Among 15 crystals of 5 elements, we look for one with a band gap of 1.58 eV, to within 0.10 eV. Candidates are calculated one after another with PBE in CP2K 2026.2. Before these calculations, the structures were relaxed with PBEsol.

Known in advance for every candidate: the mean atomic mass.

| candidate | structure | mean atomic mass (u) |
|---|---|---|
| InGe2Sb3Te4Se4 | Cm | 103.69 |
| Ge2BiSb3Te4Se4 | Cm | 110.41 |
| Ba2Pd4Sb2PN | P4mm | 98.88 |
| La2Al3Ga3PdPt3 | P3m1 | 104.97 |
| ScAlGaInN4 | Imma | 39.06 |
| YSc2AlGa4N8 | I-4m2 | 37.30 |
| Cs2GePbIBr5 | I4mm | 107.21 |
| Pt3SnTe2Se3S3 | Pm | 107.69 |
| Ba4ZrHfTi2O12 | I4/mmm | 55.34 |
| BaCdWMoO8 | I-4 | 54.79 |
| KLaHfBiO6 | F-43m | 66.15 |
| Mg2ZnCdW4O16 | C2 | 50.74 |
| Ba3NbGa3Si2O14 | P321 | 43.23 |
| SrLi2TaNbO7 | I4mm | 40.61 |
| TaNb3BiAsP2 | Pm | 100.69 |

Earlier results for crystals of 5 elements show that those with a higher mean atomic mass mostly have a smaller band gap. This guides the choice of the next candidate.

We start with Pt3SnTe2Se3S3. The result is 0.00 eV.

Too low, so a lower mean atomic mass is chosen: KLaHfBiO6, at 66.15 u. Result: 0.00 eV.

The value is below the target. The next candidate, YSc2AlGa4N8, has a lower mean atomic mass of 37.30 u and yields 1.76 eV.

A straight line through the last two results puts the target at a mean atomic mass of about 40.25 u. Of the remaining candidates, SrLi2TaNbO7 comes nearest (40.61 u). It gives 1.59 eV.

The result is within the tolerance, so this is the crystal that was looked for.